### Finding the pressure that gives FeCo (CsCl type) a chosen mean nearest-neighbour distance

Our task is to find the pressure for which the mean nearest-neighbour distance of FeCo (CsCl type) comes to 2.48 Å, allowing a deviation of 0.01 Å. The calculations are done with MEAM in LAMMPS. The calculations can only be run at the following settings: 0, 3, 6 and 12 GPa.

We begin at 3 GPa and obtain 2.46 Å. The result so far is too low. Since pressure usually brings the atoms closer together, the next setting should lie on the side that corrects this, so we ran 0 GPa, which gave 2.48 Å. The value is within the tolerance, which completes the search after two runs.